**Finding a target formation energy among crystals of three elements**

Among 13 crystals of three elements, we looked for one with a formation energy of -1.987 eV/atom, within 0.100 eV/atom. The formation energy was calculated with PBEsol in VASP, candidate by candidate. Each candidate had a mean nearest-neighbour distance from previous calculations. These values are listed below.

```
candidate         mean nearest-neighbour distance (Å)
VAlO4 (P-42_1m)                                  1.80
TaNbRe2 (C2/m)                                   2.73
Al6AsP5 (P3m1)                                   2.37
Sr2GeTe3 (P-3m1)                                 3.18
Li2HfO3 (C2/c)                                   2.06
K4HI3 (P4/mmm)                                   3.22
Nb3Cr3Ga2 (R32)                                  2.49
CoNiRu2 (Pmm2)                                   2.51
TiSiGe (Pmc2_1)                                  2.53
Si2Bi2O7 (Fd-3m)                                 1.94
TiTa2W (C2/c)                                    2.79
NbBO4 (I4_1/amd)                                 1.56
Ti2VC3 (I4/mmm)                                  2.09
```

Among crystals of three elements, a larger mean nearest-neighbour distance had mostly gone with a higher formation energy in earlier results. We used this to choose.

We started with Al6AsP5. It gave -0.546 eV/atom.

That was too high. So a crystal with a smaller mean nearest-neighbour distance came next: VAlO4, with 1.80 Å. It gave -2.554 eV/atom.

A straight line through the last two results put the target at a mean nearest-neighbour distance of about 1.96 Å. Of the crystals left, Si2Bi2O7 came nearest, with 1.94 Å. It gave -1.988 eV/atom.

This was the crystal we were looking for. The search stopped.